**Finding the strain along [001] under uniaxial stress that gives Fe3CoNiPd (Amm2) a target transverse strain**

Here I determine, with EAM calculations in LAMMPS 22 Jul 2025, the strain along [001] under uniaxial stress at which Fe3CoNiPd (Amm2) has a transverse strain of 0.71 % within 0.07 %. Only the settings -1.5, -0.75, +0.75 and +1.5 % can be calculated here.

At +0.75 %, the first result is −0.34 %. Because a crystal that is stretched in one direction usually shrinks across it and the current value is too low, the next setting to try is −0.75 %. It gives 0.32 %.

A linear estimate from the last two runs puts the target near −1.64 %, so I run at −1.5 %, the closest available setting. It gives 0.67 %. It meets the target of 0.71 % within the tolerance, so I made no further runs.